Target for Ta2O5 (Pbam): a lattice parameter b of 12.0499 Å, within 0.0040 Å. I vary the share of Ta replaced by Nb and calculate each setting with PBE in VASP 6.6.1. The settings available to me are 0, 25, 50, 75 and 100 %, and no others.

I start at 100 %, which gives 12.1099 Å. With the first run at an end of the range and its value too high, only settings on one side remain. I tried 50 % and got 12.0621 Å. Closer, but not there yet. I go on to 0 %, which gives 12.0319 Å. Taking the last two points as a straight line puts the target at roughly 30 %, so I go to 25 %, the nearest setting. It gives 12.0514 Å. That is within the tolerance. At 25 % the value is 12.0514 Å, reached after four runs.